Which of 12 crystals that contain iron reaches a minimum direct gap of 2.48 eV, within 0.06 eV? We answer by computing candidates in turn with r2SCAN in GPAW 26.7.0. Earlier calculations give the mean nearest-neighbour distance of each candidate, as listed below.

| candidate | structure | mean nearest-neighbour distance (Å) |
|---|---|---|
| BaCdFeH6 | F-43m | 1.820 |
| TaAlFe2 | Heusler | 2.548 |
| Ca2FeH6 | Fm-3m | 1.791 |
| Mg2FeH6 | Fm-3m | 1.704 |
| FeSb2S4 | Pnma | 2.364 |
| TiFeTe | half-Heusler | 2.532 |
| BaCaFeH6 | F-43m | 1.850 |
| FeP2 | Pnnm | 2.244 |
| Zn2FeH6 | Fm-3m | 1.681 |
| VFeSb | half-Heusler | 2.495 |
| FeS2 | Pnnm | 2.225 |
| Sr2FeH6 | Fm-3m | 1.841 |

The choice of candidates follows a trend in earlier results for crystals that contain iron. There, a larger mean nearest-neighbour distance mostly comes with a smaller minimum direct gap.

1. Our first candidate, BaCdFeH6, yields 1.90 eV.
2. The result undershoots. A smaller mean nearest-neighbour distance should help, so we take Zn2FeH6 (1.681 Å). It returns 2.61 eV.
3. The last two results define a straight line. It meets the target at a mean nearest-neighbour distance of roughly 1.706 Å. We take Mg2FeH6 (1.704 Å), the nearest candidate left, and obtain 2.47 eV.

The search is complete after three runs, as this crystal meets the target within the tolerance.